The share of Ge replaced by Si giving Ge (diamond) a volume per atom of 21.39 Å³ (within 0.10 Å³) is sought. Each run uses PET-MAD-S 1.6 in UPET. Runs are available only at 0, 37.5, 50, 87.5 and 100 %.

Start at 0 %. Result: 23.01 Å³.

Result of the first run is above the target. That run already sat at the limit of the range, so the search can only move one way. 50 % gives 21.41 Å³. This is within the tolerance around the target of 21.39 Å³, so the search ends here after two runs.